### Dependence of the density of LiNbO3 (R-3c) on the pressure

This section determines the pressure that brings the density of LiNbO3 (R-3c) to 4.87 g/cm³, to within 0.02 g/cm³, using LDA as implemented in SIESTA 5.4.2. Calculations are available only at the settings 0, 5, 10 and 20 GPa.

The first run, at 20 GPa, gives 5.22 g/cm³.

The value so far is too high. Since pressure raises the density, the next run used 10 GPa, which gave 5.00 g/cm³.

A linear estimate from the last two results places the target near 4.1 GPa. The closest setting that can be used is 5 GPa, and it yields 4.87 g/cm³.

This meets the target of 4.87 g/cm³ within the tolerance, and the search concludes after three runs.

All of the runs described so far are collected in the following table in the order in which they were made.

\begin{tabular}{lr}
\hline
pressure (GPa) & density (g/cm³) \\
\hline
20 & 5.22 \\
10 & 5.00 \\
5 & 4.87 \\
\hline
\end{tabular}